We want to find the share of V replaced by Ta at which the lattice parameter a of TiV3O8 (P2/m) reaches 4.5551 Å, within 0.0200 Å. To answer this, we run PET-OMat-S calculations in UPET. The settings open to us are limited to 0, 33.3, 66.7 and 100 %, so only these can be considered.

At 33.3 %, the first calculation yields 4.6738 Å. The result exceeds the target, and we do not yet know which way to go. So we try 66.7 %, where the value is 4.7703 Å. That took us further from the target, so we try 0 % instead, on the other side, and obtain 4.5520 Å. That lies close enough to the target of 4.5551 Å, and the search is complete after three runs.

Let us collect the runs from this section in one table, keeping the order in which they were done.

```
share replaced (%)   a (Å)
33.3                4.6738
66.7                4.7703
0                   4.5520
```